The aim is to find the pressure at which the lattice parameter a of Co3Pd2Si3Ge2 (Cmmm) reaches 3.839 Å, within 0.004 Å. This is determined with PET-OMat-S calculations in UPET. Runs are available at 0, 2, 4 and 8 GPa and at no intermediate or further settings.

A first run at 2 GPa results in 3.848 Å. Because the value is too high and one point does not give the direction, the next run is at 8 GPa. The result is 3.981 Å. The last step went in the wrong direction, so the next run is at 0 GPa, on the other side. It gives 3.838 Å. This is sufficiently close to the target of 3.839 Å, so the search ends after three runs.